## Candidates from crystals that contain silver for a required effective electron mass

The task is to pick out, from 9 crystals that contain silver, a crystal whose effective electron mass is 0.485 mₑ within 0.020 mₑ. Candidates are run one after another with PBEsol in SIESTA. Band gap for each candidate, from earlier calculations:

| candidate | structure | band gap (eV) |
|---|---|---|
| Na3Ag3I2O2 | P-4m2 | 0.494 |
| Na5Ag3Se4 | P-43m | 0.552 |
| ScTa2AgO7 | P4/mmm | 1.466 |
| AlGaAg2Se4 | I-4 | 0.750 |
| BeGaAgS3 | P-1 | 2.043 |
| LuAgSe2 | P2_12_12_1 | 1.065 |
| In2Ag2TeS3 | C2 | 0.309 |
| GaAgSiSe4 | I-4 | 1.599 |
| Li4AgCl5 | I4/mmm | 2.111 |

Within crystals that contain silver, earlier results suggest that a larger band gap mostly means a larger effective electron mass. Candidates picked with that in mind.

Run 1: Na5Ag3Se4, with an effective electron mass of 0.090 mₑ. The value is too low, so the next pick has a larger band gap. BeGaAgS3, with 2.043 eV, gives 0.240 mₑ. Since the last result is too low, tried Li4AgCl5 (a larger band gap, 2.111 eV) and got 0.500 mₑ. Match found: this is the crystal that was looked for. Search closed.